### Screening of crystals of space group Imm2 by minimum direct gap

Which of 15 crystals of space group Imm2 has a minimum direct gap of 2.1 eV, within 0.2 eV? The minimum direct gap is calculated for one candidate at a time, with HSE06@PBE in GPAW. Relaxation of the structures preceded these runs and used r2SCAN. Candidates and their known mean atomic mass:

| candidate | mean atomic mass (u) |
|---|---|
| YNbO4 | 40.97 |
| K4HfCS6 | 44.94 |
| MgZn2Hg2S5 | 71.65 |
| P3N5 | 20.37 |
| Cd4HgTe5 | 128.82 |
| CsRbSnI5Cl | 111.89 |
| Mg3Te2Se | 67.85 |
| CaGe6N8 | 39.19 |
| AlGa4As5 | 68.05 |
| BaSrZr2O6 | 50.34 |
| Al2InAs2P | 58.27 |
| Ga3Sb2P | 80.61 |
| AlGa4P5 | 46.07 |
| AlGa4Sb5 | 91.47 |
| GaIn4P5 | 68.39 |

Among crystals of space group Imm2, a higher mean atomic mass mostly goes with a smaller minimum direct gap. This is known from earlier results. The search uses it to pick candidates.

The search starts with YNbO4, which gives 6.0 eV. The value is too high, so the search moves to a higher mean atomic mass. CsRbSnI5Cl has 111.89 u, and its result is 1.1 eV. The two latest results on a straight line point to a mean atomic mass near 97.42 u. Of the remaining crystals, AlGa4Sb5 is closest, with 91.47 u. It gives 0.9 eV. The rule of thumb fails for AlGa4Sb5. Other factors besides the mean atomic mass matter. The search continues. To bring the value up, I go to a crystal with a lower mean atomic mass: GaIn4P5 (68.39 u). It gives 1.4 eV. That is too low. Next comes a crystal with a lower mean atomic mass: Al2InAs2P, at 58.27 u. It gives 2.0 eV. This is the crystal the search was for. The search ends.